A wanted volume per atom among crystals of three elements

Goal: a volume per atom of 32.2 Å³, with a tolerance of 0.6 Å³. Candidates: 15 crystals of three elements. Method: LDA in Quantum ESPRESSO, one crystal per run. The mean atomic mass is already known for every candidate:

```
candidate     structure  mean atomic mass (u)
HfTaSi2            Pmmm                   104
NaBrF            I4/mmm                    41
TiNiSn     half-Heusler                    75
ZnHgSe2            P3m1                   106
Al3InN4           Pm-3m                    31
HfMoSi             P3m1                   101
NaInSi           P4/nmm                    55
HfSnSe4           P-3m1                   102
Al2Ga3P5             Cm                    42
NaBr2F           P4/mmm                    50
AlAgO2            I-42d                    42
MgSnN2              R3m                    43
Nb4CN3             Cmm2                    53
CuSbI4             P2/m                   115
AlB2As3           I-4m2                    46
```

The choice rests on earlier results for crystals of three elements. There, the volume per atom is mostly larger where the mean atomic mass is higher.

First up: TiNiSn. Result: 16.4 Å³. Too low. A crystal with a higher mean atomic mass comes next: CuSbI4, at 115 u. It gives 32.2 Å³. Done in two runs: this crystal is the one that was looked for.